The question here is the pressure at which the mean nearest-neighbour distance of Zn3TeC (Pmmm) comes to 2.10 Å, within 0.01 Å. It is answered by calculations with PET-OMAD-S in UPET. Calculations can be done at 0, 4, 8 and 16 GPa and at no other setting.

The search begins at 0 GPa, with a result of 2.18 Å. It is known that pressure usually brings the atoms closer together. With the current value too high, the search continues at 4 GPa, which yields 2.16 Å. A linear estimate from the last two runs puts the target at about 16.0 GPa. The nearest available setting, 16 GPa, gives 2.10 Å. The result lies close enough to 2.10 Å, so the search stops after three runs.